We look for a minimum direct gap of 1.970 eV, within 0.050 eV, among 9 crystals that contain sulfur. The candidates are calculated one after the other with PBE0, run in the unnamed plane-wave code. Before these calculations, each structure had been relaxed with PBE+D3(BJ).

The mean atomic mass is already known for every candidate. It is listed below.

```
candidate	structure	mean atomic mass (u)
Cu2WS4	P-42m	62.7
GaInSeS	R3m	73.9
In2SeS	P-3m1	85.2
WS2	R3m	82.7
SnSeS	P2/m	76.6
Mo4TeSe4S3	Cm	77.0
WMoS4	P-3m1	68.0
GaS	P-6m2	50.9
W2SeS3	Cm	90.5
```

Among crystals that contain sulfur, a higher mean atomic mass has mostly gone with a smaller minimum direct gap in earlier results. This helps us decide which candidate to try.

Our first calculation is for GaInSeS. The minimum direct gap is 2.105 eV. Too high. To bring the value down, we move to a higher mean atomic mass. The next candidate is Mo4TeSe4S3 with 77.0 u, and it gives 2.261 eV. The rule of thumb fails for Mo4TeSe4S3. Its result lies further from the target, so the mean atomic mass does not tell the whole story. We go on. We are above the target, so the next crystal should have a higher mean atomic mass. In2SeS fits, with 85.2 u, and gives 2.003 eV. That is close enough to 1.970 eV, and the search ends with this crystal.